This search goes through 10 crystals of space group Pmm2 that contain oxygen, calculating one band gap at a time with PBE+D3(BJ) in VASP, until one comes within 0.060 eV of 1.093 eV.

Before the search begins, the mean atomic mass is known for every candidate. The table lists these values.

```
candidate  mean atomic mass (u)
HfSiGe2O8                 39.99
YBiO3                     69.18
CdGeBr2O2                 62.81
MgPbI2O2                  86.22
ZnCd2SnO4                 59.11
LaBiO3                    79.18
ScBiO3                    60.39
CdGeCl2O2                 47.99
InAgSeO                   79.42
CaTiCl2O2                 31.81
```

For crystals of space group Pmm2 that contain oxygen, a higher mean atomic mass has mostly gone together with a smaller band gap in earlier results, and this helps us decide which candidate to try.

1. For LaBiO3, the first candidate, the calculated band gap is 1.258 eV.
2. The value lies above the target. We therefore choose a crystal with a higher mean atomic mass, namely MgPbI2O2 (86.22 u), which gives 0.000 eV.
3. Drawing a straight line through the previous two points, the target should be near a mean atomic mass of 80.10 u. The nearest remaining candidate is InAgSeO, at 79.42 u, which gives 0.000 eV.

After three runs, the search ends without a match. From the results so far and the rule that guided the search, the crystal we are looking for should have a mean atomic mass between 79.18 u and 79.42 u. However, none of the untried candidates falls in that range. The closest result was that of LaBiO3, at 1.258 eV.